I search for the biaxial strain in the (0001) plane that gives Al2SeS (P-6m2) a minimum direct gap of 2.03 eV, within 0.02 eV. The runs use PBE+D3(BJ) in VASP. I can run the calculations at -1.6, -0.8, 0, +0.8 and +1.6 % and at no other settings.

Starting at 0 %, I get a value of 2.35 eV. That is too high, and one run does not tell me which way to go, so I make a second run at -0.8 %. It gives 2.36 eV. The value gets worse, so the direction is wrong. At +0.8 %, on the other side, I get 2.23 eV. The last step goes the right way but not far enough, so I move on to +1.6 %. It gives 2.04 eV. This lies within the tolerance, so I stop the search.